**Determination of the biaxial strain in the (10-10) plane required for a target density in ZrHfNi6 (P-6m2)**

The aim was to identify the biaxial strain in the (10-10) plane at which ZrHfNi6 (P-6m2) has a density of 10.33 g/cm³, within 0.01 g/cm³. To this end, PBEsol calculations were carried out with VASP. Only the settings -1.5, -1, -0.5 and 0 % could be sampled in the calculations.

At −0.5 %, a value of 10.39 g/cm³ was obtained.
The value obtained so far was too high. Since stretching a crystal usually lowers its density, the search moved to 0 %, which gave 10.33 g/cm³.
The deviation from the target of 10.33 g/cm³ is smaller than the tolerance, and the search was stopped at this point.